This section determines the thickness of a film with (100) faces at which the work function of Co2C (Pnnm) reaches 4.80 eV, within 0.01 eV, using PBEsol calculations in GPAW 26.7.0. Runs can be carried out at 4.3, 6.4, 8.6 and 10.7 Å, and at no other setting.

The first run, at 6.4 Å, gives 4.84 eV. This value is too high, and a single run does not show which direction to take, so a second run is made at 8.6 Å. It gives 4.82 eV. The direction was correct but the change too small. A run further on, at 10.7 Å, yields 4.80 eV. The target of 4.80 eV is thereby met within the tolerance, and the search ends after three runs.